Problem: which of 11 crystals that contain gallium has a maximum atomic spin moment of 3.14 μB, within 0.20 μB? The maximum atomic spin moment is calculated with PBE in CP2K 2026.2, one candidate at a time. Before these calculations, the structures were relaxed with PBEsol.

From earlier calculations, the density of states near the Fermi level of every candidate is known. The values are:

| candidate | structure | DOS within 0.2 eV of the Fermi level (states/eV per atom) |
|---|---|---|
| GaCo3N | Pm-3m | 0.524 |
| Mn3Ga | Fm-3m | 0.802 |
| MnGa2Fe | P4/mmm | 0.694 |
| MnGaAgPt | F-43m | 0.426 |
| MnGa2Co | P4/mmm | 0.419 |
| La2GaRuO6 | P4/mmm | 0.296 |
| AlGaNi6 | P4/mmm | 0.779 |
| Ga2Fe3Mo3 | R-3m | 0.706 |
| GaNiO3 | R-3 | 0.717 |
| CeGa2Ni2 | I4/mmm | 1.934 |
| MnGa2SiO6 | P-6m2 | 0.134 |

Within crystals that contain gallium, earlier results show that candidates with a higher density of states near the Fermi level mostly have a smaller maximum atomic spin moment. The next candidate is chosen accordingly.

We start with CeGa2Ni2. The result is 0.00 μB. The value is below the target. The next candidate, Mn3Ga, has a lower density of states near the Fermi level of 0.802 states/eV per atom and yields 3.22 μB. The tolerance is met, and the search ends with this crystal.